A screen of copper-doped crystals that contain tellurium for a chosen maximum gap near the Fermi level

We search 8 copper-doped crystals that contain tellurium for a maximum gap near the Fermi level of 2.07 eV, within 0.02 eV, and calculate the maximum gap near the Fermi level for one candidate at a time with PBE in VASP 6.6.1. The following table shows the change in volume per atom of the candidates, which earlier calculations provide.

| candidate | crystal structure | defect | change in volume (%) |
|---|---|---|---|
| MgCdTeS | P3m1 | Cu-doped, +1% biaxial strain in the (0001) plane, cell of 36 atoms | -0.4 |
| MgZn2HgTe4 | P-4m2 | Cu-doped, cell of 32 atoms | -1.0 |
| MgTe | wurtzite | Cu-doped, cell of 36 atoms | -1.3 |
| Mg3MnTe4 | P-4m2 | Cu-doped, cell of 32 atoms | -1.1 |
| PbTe | rock salt | Cu-doped, cell of 32 atoms | -1.0 |
| MgZnCd2Te4 | I-4 | Cu-doped, cell of 32 atoms | -2.1 |
| Zn6TeS5 | P3m1 | Cu-doped, cell of 36 atoms | -1.3 |
| ZnTe | zinc blende | Cu-doped, cell of 32 atoms | -1.0 |

To choose the next candidate, I rely on earlier results for copper-doped crystals that contain tellurium: those with a larger change in volume per atom mostly have a smaller maximum gap near the Fermi level. We begin the search with Cu-doped MgZn2HgTe4. Its maximum gap near the Fermi level comes out as 0.59 eV. The value falls short of the target. We therefore try Cu-doped MgTe, which has a smaller change in volume per atom of -1.3 %, and obtain 2.07 eV. The result falls within the tolerance, so this is the crystal the search is after.